Finding the biaxial strain in the (001) plane that gives TaNb3P4 (C2) a chosen strain normal to the plane

The task here is to find the biaxial strain in the (001) plane at which the strain normal to the plane of TaNb3P4 (C2) comes to −0.60 %, within 0.10 %. We answer it by calculation with r2SCAN+D3(BJ)-ATM in the unnamed plane-wave code. Only a discrete set of settings can be examined here, namely -3, -1.5, +1.5 and +3 %.

At −3 %, the starting point, the result is 1.40 %. The value so far is too high. Since a crystal that is stretched in a plane usually gets thinner across it, the next setting lies on the side that corrects this, and it is −1.5 %. It gives 0.67 %.

Drawing a straight line through the last two results, we expect the target at about +1.1 %. The closest setting we can use is +1.5 %. It gives −0.62 %. The result meets the target of −0.60 % within the tolerance, which ends the search after three runs.